For RuO2 (rutile), we seek the biaxial strain in the (001) plane that brings the strain normal to the plane to 2.113 %, allowing a deviation of 0.200 %. The values come from unnamed-code calculations with r2SCAN. Calculations are available at -3, -1.5, +1.5 and +3 % and at no other settings.

Starting at +1.5 % gives a value of -1.095 %.

The value so far is too low. Since a crystal that is stretched in a plane usually gets thinner across it, the next setting is -3 %, which gives 2.127 %.

Here the result agrees with the target of 2.113 % to within the tolerance, and the search closes after two runs.

Exactly 2.113 % would, by interpolation, correspond to roughly -2.98 %.